Setting the surface energy of Ga2GeTe (I-42d) by means of thickness of a film with (110) faces

This section looks for the thickness of a film with (110) faces that gives Ga2GeTe (I-42d) a surface energy of 0.584 J/m², within 0.003 J/m². All runs use PBEsol in the unnamed plane-wave code. Calculations are available only at 4.2, 8.4, 12.6 and 16.8 Å.

At 8.4 Å, the first run gives 0.577 J/m². The result is too low. A single run cannot show the direction. The next run is at 4.2 Å, and it gives 0.486 J/m². This step went in the wrong direction. A run on the other side, at 12.6 Å, gives 0.585 J/m². This is within the tolerance. The search ends here.